Which biaxial strain in the (001) plane brings the mean nearest-neighbour distance of LaH2 (fluorite) to 2.4492 Å within 0.0008 Å? PBE runs in VASP 6.6.1 decide it. Choice of setting is restricted to -1, -0.5, 0, +0.5 and +1 %.

The first setting, −1 %, gives 2.4412 Å. Stretching a crystal usually moves its atoms apart. With the value too low, this points to −0.5 %, which gives 2.4449 Å.

A straight line through the last two results points to about +0.08 %. 0 % is the nearest setting and gives 2.4487 Å. 0 % meets the target: 2.4487 Å, against 2.4492 Å, after three runs.